This page records a search among 8 crystals of space group C2/m that contain nitrogen for a minimum direct gap of 1.09 eV, within 0.06 eV. Each candidate is calculated in turn with rev-vdW-DF2 in VASP.

From earlier calculations, the following values of formation energy are available for the candidates:

```
candidate  formation energy (eV/atom)
B2SbN3                          -0.43
GaB2N3                          -0.75
B2PN                            -0.29
B3PN2                           -0.58
FeTe2C2N2                        0.30
GaBN2                           -0.52
GaB3N4                          -0.76
AlPN2                           -0.63
```

The candidates were chosen with the help of a trend seen in earlier results for crystals of space group C2/m that contain nitrogen: where the formation energy is higher, the minimum direct gap is mostly smaller.

The search is started with GaB3N4. Its minimum direct gap is found to be 1.84 eV. The value lies above the target, and a candidate with a higher formation energy is taken: B2SbN3 (-0.43 eV/atom), which gives 0.66 eV. The linear estimate from the last two results is a formation energy of about -0.55 eV/atom. The remaining candidate nearest to that is B3PN2, at -0.58 eV/atom, and it gave 1.05 eV. The target of 1.09 eV is met within the tolerance, so this crystal is the one that was looked for.